Searching crystals that contain niobium for a target density of states near the Fermi level

Here the question is which of 13 crystals that contain niobium gives a density of states near the Fermi level of 0.41 states/eV per atom. A deviation of 0.03 states/eV per atom is allowed. The density of states near the Fermi level is calculated candidate by candidate, using SCAN in VASP 6.6.1. These calculations used fixed structures. They had been relaxed earlier with r2SCAN. The mean atomic mass is already available for all candidates. The table gives it.

| candidate | structure | mean atomic mass (u) |
|---|---|---|
| Nb2AlCu | Pmmm | 69 |
| Ti2NbSiC4 | P3m1 | 33 |
| TiNbAlC | P-3m1 | 45 |
| TiNbMo2 | Imm2 | 83 |
| TiNbWC2 | R3m | 70 |
| NbWCO | Pmma | 76 |
| Sr2NbSnO6 | P4/mmm | 48 |
| TaNbRu6 | P4/mmm | 110 |
| TiNbMo2Si4 | Pmm2 | 56 |
| Nb3Mo4 | C2/m | 95 |
| Ti4NbN5 | R-3m | 35 |
| Nb3Ge | Pm-3n | 88 |
| HfTiNbN3 | P3m1 | 60 |

Among crystals that contain niobium, a higher mean atomic mass mostly goes with a higher density of states near the Fermi level. Earlier results show this. We use it to pick the next candidate.

The first candidate is Nb3Mo4. Its density of states near the Fermi level comes out at 0.50 states/eV per atom. Too high. The next candidate needs a lower mean atomic mass. That is Nb3Ge, at 88 u. Its result is 1.32 states/eV per atom. Against the rule of thumb, Nb3Ge moved the result away from the target. The mean atomic mass is not the only factor. The search continues. We need a lower result, so we take Ti2NbSiC4, with a lower mean atomic mass of 33 u. The calculation gives 0.44 states/eV per atom. Ti2NbSiC4 reaches 0.44 states/eV per atom, close enough to 0.41 states/eV per atom. It took three runs to find it.